Locating the biaxial strain in the (001) plane at which ZnCd2Pt (P4/mmm) attains a given density

For ZnCd2Pt (P4/mmm), the question is which biaxial strain in the (001) plane brings the density to 11.94 g/cm³, within 0.02 g/cm³. This is answered by calculations with PBEsol in VASP. Runs are limited to -3.6, -2.4, -1.2 and 0 %, and no intermediate settings are available.

Starting at 0 %, we obtain 11.70 g/cm³. Physically, stretching a crystal usually lowers its density. As the value so far is too low, the next run was made with −1.2 %, which yields 11.83 g/cm³. From the last two runs, a linear estimate puts the target at roughly −2.2 %. The run at −2.4 %, the nearest available setting, gives 11.93 g/cm³. The deviation from the target is now within the tolerance. In all, three runs were made.